We wish to know the biaxial strain in the (001) plane at which the strain normal to the plane of W3Mo5 (C2) comes to -1.5 %, give or take 0.2 %. Calculations with PBEsol, carried out in SIESTA, will settle the question. The calculations can be carried out only at the following settings: -2.4, -1.2, +1.2 and +2.4 %.

The first run, at -2.4 %, gives 2.3 %. It is known that a crystal that is stretched in a plane usually gets thinner across it. With the present result too high, that points us towards +1.2 %, and the calculation there gives -1.1 %. Since the last step helped without reaching the target, we carry on to +2.4 % and find -2.0 %. The neighbouring settings +1.2 % and +2.4 % give results on either side of the target of -1.5 %, and neither is within the tolerance. Of the two, +1.2 % comes closer, with -1.1 %. If the result varied linearly between them, the target would be reached at about +1.7 %.